## Exercise: matching a substitution energy within a set of hafnium-doped crystals

We are given 15 hafnium-doped crystals and need one with a substitution energy of −0.9 eV, to within 0.1 eV. Candidates are calculated one by one using PET-MAD-S 1.6 in UPET 0.3.1.

Here are the candidates together with their distance to the site's neighbours, taken from earlier calculations.

| candidate | crystal structure | defect | mean distance to neighbours (Å) |
|---|---|---|---|
| TaNb3C4 | P-6m2 | Hf-doped, cell of 32 atoms | 2.2037 |
| ScAl | CsCl type | Hf-doped, cell of 32 atoms | 2.9031 |
| ScOs2 | P6_3/mmc | Hf-doped, cell of 36 atoms | 3.0708 |
| TiTaNb2C2 | P3m1 | Hf-doped, cell of 24 atoms | 2.2577 |
| Zr2CN | P4/mmm | Hf-doped, cell of 32 atoms | 2.3007 |
| Sc7InN8 | C2/m | Hf-doped, cell of 48 atoms | 2.2112 |
| WSiGe | I4mm | Hf-doped, cell of 27 atoms | 2.7100 |
| Y2Sc3N5 | C2/m | Hf-doped, cell of 30 atoms | 2.2527 |
| Nb | bcc | Hf-doped, cell of 32 atoms | 2.9382 |
| TiC | rock salt | Hf-doped, cell of 32 atoms | 2.2309 |
| TiO2 | P2_1/c | Hf-doped, cell of 24 atoms | 2.1116 |
| TaB2 | P6/mmm | Hf-doped, +0.75% biaxial strain in the (0001) plane, cell of 24 atoms | 2.4592 |
| TiCuSb | P6_3/mmc | Hf-doped, cell of 36 atoms | 3.0209 |
| MoP | WC type | Hf-doped, cell of 36 atoms | 2.5112 |
| TiNbAl5Cu | P4/mmm | Hf-doped, cell of 32 atoms | 2.8686 |

For hafnium-doped crystals, a larger distance to the site's neighbours mostly goes with a higher substitution energy, as earlier results show. We use this to choose. A first calculation on Hf-doped ScOs2 returns 0.0 eV. Too high, then. Next is Hf-doped MoP, whose distance to the site's neighbours of 2.5112 Å is smaller, and it yields −0.9 eV. With this crystal the search ends after two runs.